# Density of HfPtSi2 (Pmc2_1) as a function of biaxial strain in the (010) plane

For HfPtSi2 (Pmc2_1), the biaxial strain in the (010) plane is sought at which the density equals 10.89 g/cm³ within 0.02 g/cm³. All runs use PBE in VASP. The data cover the settings -3.6, -2.4, -1.2 and 0 % and no others.

The first run, at −3.6 %, gives 11.19 g/cm³. It is known that stretching a crystal usually lowers its density. With the current value too high, the next run uses −2.4 % and yields 11.04 g/cm³. Drawing a straight line through the two latest results puts the target near −1.2 %. At −1.2 %, the nearest setting, the result is 10.90 g/cm³. That result meets the target of 10.89 g/cm³ within the tolerance, so no further runs are needed.

The runs described above are listed below in the order in which they were made.

\begin{tabular}{lr}
\hline
strain (\%) & density (g/cm³) \\
\hline
-3.6 & 11.19 \\
-2.4 & 11.04 \\
-1.2 & 10.90 \\
\hline
\end{tabular}